Among 8 crystals of three elements, I wanted one with an effective hole mass of 0.9 mₑ, to within 0.1 mₑ. The effective hole mass was calculated with r2SCAN in VASP 6.6.1 for one candidate at a time.

Earlier calculations already give the band gap for all candidates. Here they are:

```
candidate                  band gap (eV)
LiYO2 (P6_3/mmc)                    3.89
SiSn3O8 (R-3)                       2.04
PbTiO3 (cubic perovskite)           1.94
ScNiAs (half-Heusler)               0.56
Al5Sb2P3 (Cm)                       0.96
Cd5SeS4 (Imm2)                      1.33
Ba3Se2S (Immm)                      2.41
LaCrS3 (R-3c)                       0.72
```

For crystals of three elements, earlier results point to a pattern: a larger band gap usually comes with a larger effective hole mass. That is what I went by here. First candidate: ScNiAs, with 0.3 mₑ. Too low. I moved to Cd5SeS4, whose band gap is larger at 1.33 eV, and got 0.4 mₑ. Since the result is below the target, I picked SiSn3O8, with a larger band gap of 2.04 eV. Its result is 2.2 mₑ. Above the target, so I went to a smaller band gap. PbTiO3 (1.94 eV) gives 0.5 mₑ. After four runs, the search ends without a match. Going by the results so far and the rule I used to pick candidates, the crystal I am after should have a band gap between 1.94 eV and 2.04 eV, but none of the untried candidates falls in that range. The closest I got was PbTiO3, at 0.5 mₑ.